Selecting the biaxial strain in the (0001) plane for a given band gap in Ga3InO6 (R3)

At which biaxial strain in the (0001) plane does the band gap of Ga3InO6 (R3) come to 2.17 eV, within a tolerance of 0.03 eV? Calculations with PBEsol, carried out in Quantum ESPRESSO, are used to answer this. The calculations were performed on crystal structures that had first been relaxed with LDA. Runs were possible at -1.5, 0, +1.5 and +3 % only, and the discussion below is confined to these settings.

As a starting point, the calculation at 0 % gives 2.38 eV. The value lies above the target. To establish the direction of the dependence, the calculation is repeated at +1.5 %, where the result is 2.15 eV. As this value is within the tolerance of the target, the search is concluded, having required two runs in total.